I want the biaxial strain in the (10-10) plane at which ScInN2 (R-3m) has a maximum zone-centre phonon frequency without LO shift of 554 cm⁻¹, to within 2 cm⁻¹. The runs are PBE calculations in VASP 6.6.1. My calculations are restricted to -2, -1, 0, +1 and +2 %, so the answer has to come from those runs.

At +2 % the first run gives 546 cm⁻¹. My first run was at one end of the range of settings, and its value came out too low. That leaves only settings on one side, so I ran 0 % next. It gives 564 cm⁻¹.

The linear estimate from the last two runs is about +1.1 %. Nearest setting available: +1 %. Result: 554 cm⁻¹. Close enough to 554 cm⁻¹. I stop the search after three runs.